**Screening crystals of space group R3m that contain phosphorus by elastic constant C11**

Among 11 crystals of space group R3m that contain phosphorus, I looked for one with an elastic constant C11 of 117.3 GPa, within 4.0 GPa, calculating the elastic constant C11 with PET-OMAD-S in UPET for one candidate at a time. Earlier calculations provide the volume per atom for all of the candidates, which I list here.

```json
[
  {"candidate": "Ga3In2P5", "volume per atom (Å³)": 22.206},
  {"candidate": "In5As2P2N", "volume per atom (Å³)": 24.392},
  {"candidate": "GaBP2", "volume per atom (Å³)": 15.547},
  {"candidate": "In3BAs2P2", "volume per atom (Å³)": 23.107},
  {"candidate": "InBSbP", "volume per atom (Å³)": 21.445},
  {"candidate": "Al5As2P3", "volume per atom (Å³)": 21.397},
  {"candidate": "Ga5SbAs2P2", "volume per atom (Å³)": 22.683},
  {"candidate": "ScGaAsP", "volume per atom (Å³)": 24.096},
  {"candidate": "In5As4P", "volume per atom (Å³)": 27.669},
  {"candidate": "InBPN", "volume per atom (Å³)": 13.737},
  {"candidate": "ZnAlPS", "volume per atom (Å³)": 19.827}
]
```

In earlier results for crystals of space group R3m that contain phosphorus, the volumes per atom and elastic constants C11 mostly move in opposite directions, a larger volume per atom going with a lower elastic constant C11. I used this when choosing among the candidates.

The first candidate was ZnAlPS, for which the elastic constant C11 came out as 137.5 GPa. To bring the value down, the next crystal needed a larger volume per atom. I took InBSbP, with 21.445 Å³, and the result was 134.4 GPa. As the value was too high, I moved to In3BAs2P2, whose volume per atom of 23.107 Å³ is larger. It gave 99.8 GPa. From a linear estimate through the last two results, a volume per atom of about 22.266 Å³ would be needed. The nearest candidate left was Ga3In2P5, at 22.206 Å³, giving 125.3 GPa. The last two results, taken on a straight line, point to a volume per atom of about 22.489 Å³. With 22.683 Å³, Ga5SbAs2P2 comes nearest of the remaining candidates, and its result was 117.6 GPa. This crystal is therefore the one sought, found after five runs.